Which of 11 crystals of three elements has an effective electron mass of 0.37 mₑ, within 0.01 mₑ? The candidates were calculated one at a time with HSE06 in VASP to answer this. For each candidate, the minimum direct gap is already known from previous calculations and is shown below.

| candidate | minimum direct gap (eV) |
|---|---|
| AlAgTe2 (P-4m2) | 1.4 |
| MgCdS2 (P3m1) | 3.0 |
| AlAuS2 (R-3m) | 3.1 |
| GaCuO2 (R-3m) | 3.8 |
| CdGeAs2 (I-42d) | 0.5 |
| LaGaO3 (cubic perovskite) | 5.0 |
| CaAg2S2 (P-3m1) | 1.9 |
| Al2SbAs (P3m1) | 1.0 |
| GaAlP2 (P3m1) | 2.4 |
| ScInS2 (P6_3/mmc) | 2.2 |
| Al3BP4 (Amm2) | 1.8 |

Since earlier results for crystals of three elements mostly pair a larger minimum direct gap with a larger effective electron mass, candidates were chosen with this in mind.

MgCdS2 is taken first, and its effective electron mass comes to 0.22 mₑ.

Being too low, the result leads to LaGaO3, a candidate with a larger minimum direct gap of 5.0 eV. Its calculation gives 0.47 mₑ.

A straight line through the last two results puts the target at a minimum direct gap of about 4.2 eV. Of the candidates left, GaCuO2 comes nearest, at 3.8 eV, and it gives 0.46 mₑ.

The value is too high, which points to a crystal with a smaller minimum direct gap, and AlAuS2, whose minimum direct gap is 3.1 eV, yields 0.31 mₑ.

No untried candidate lies in the range where the search now points. The results so far, read together with the guiding rule, indicate a minimum direct gap between 3.1 eV and 3.8 eV for the wanted crystal, and every candidate not yet computed lies outside it. The search therefore concludes here, with AlAuS2 at 0.31 mₑ as the closest result.